Cu3AgBr4 (P-43m), density. Want 4.966 g/cm³, within 0.004 g/cm³. Will scan biaxial strain in the (001) plane. GFN1-xTB calculations in tblite. Settings are limited to -2, -1, 0, +1 and +2 %. Other values cannot be run.

First run at −1 %: 4.940 g/cm³. The result is too low. From physics, stretching a crystal usually lowers its density. So the search goes to −2 %. It gives 4.966 g/cm³. This meets the target of 4.966 g/cm³. Done after two runs.